The task is to find the strain along [0001] under uniaxial stress at which CsNiCl3 (P6_3/mmc) has a density of 3.857 g/cm³, within 0.007 g/cm³. For this, calculations are made with vdW-DF-cx in SIESTA 5.4.2. For this question, the settings at which runs can be carried out are -1.2, 0, +1.2 and +2.4 %, and no others.

At 0 %, the first run gives 3.871 g/cm³.

The result obtained so far is too high. This can be corrected by using the fact that stretching a crystal usually lowers its density. On that basis +2.4 % is chosen, giving 3.805 g/cm³.

At 0 % and +2.4 %, one result is above the target and the other below it. A run at +1.2 %, between the two, gives 3.838 g/cm³.

No available setting gives a result within the tolerance. The target, 3.857 g/cm³, falls between the results of 0 % and +1.2 %, which are adjacent settings. Of these, 0 % comes closest, with 3.871 g/cm³. If a straight line is drawn between the two results, it meets the target at roughly +0.5 %.

All runs described above are listed in the table below, in the order in which they were made.

| strain (%) | density (g/cm³) |
|---|---|
| 0 | 3.871 |
| 2.4 | 3.805 |
| 1.2 | 3.838 |